The aim was to find the strain along [001] under uniaxial stress that brings the mean nearest-neighbour distance of ZrTi7N4 (Amm2) to 2.0735 Å, within 0.0010 Å. I calculated it with PBE in Quantum ESPRESSO. The answer has to come from runs at -3, -2, -1 and 0 %, as I cannot run at any other setting.

At -3 %, the first run gives 2.0592 Å. The current value is too low. From physics, stretching a crystal usually moves its atoms apart. The next setting is therefore -1 %, and there the value is 2.0740 Å. With this result the search is finished, after two runs in total.